**Target elastic constant C12 among crystals of space group P4/mmm that contain sulfur**

To identify which of 8 crystals of space group P4/mmm that contain sulfur has an elastic constant C12 of 19.18 GPa, within 3.00 GPa, candidates are calculated singly with MACE-MPA-0 in MACE.

The formation energy of each candidate is known from earlier calculations and is listed below.

| candidate | formation energy (eV/atom) |
|---|---|
| LiInS | −0.54 |
| LaSc2S4Br | −1.90 |
| BaSnSO2 | −1.71 |
| BaTiSO2 | −2.49 |
| Al2TeS | −0.26 |
| BaGeSO2 | −1.54 |
| BaSiSO2 | −1.73 |
| BaPbSO2 | −1.40 |

Among crystals of space group P4/mmm that contain sulfur, those with a higher formation energy have mostly had a lower elastic constant C12 in earlier results, and the search uses this as a guide. The calculation for LaSc2S4Br, chosen first, gives an elastic constant C12 of 59.57 GPa. Since the value exceeds the target, a crystal with a higher formation energy is chosen next. This is BaPbSO2, at −1.40 eV/atom, which gives 50.34 GPa. Too high. Moving to a higher formation energy, the next candidate is LiInS (−0.54 eV/atom), with a result of 18.83 GPa. The search ends here, since this crystal meets the target within the tolerance.